Goal: find the pressure at which Sb3AsTe3Se3 (Cm) has a lattice parameter b of 3.9212 Å within 0.0050 Å, using PBE+D3(BJ) calculations in VASP 6.6.1. Sampling is restricted to 0, 2, 4 and 6 GPa, with nothing in between.

At 0 GPa, the first run gives 4.0313 Å. So far the result is too high. Because pressure usually shortens the lattice parameters, the search turns to 4 GPa. The run there gives 3.9551 Å.

A straight line through the last two runs reaches the target at about 5.8 GPa. The nearest available setting, 6 GPa, gives 3.9245 Å. This falls within the tolerance, so the search for 3.9212 Å ends with three runs.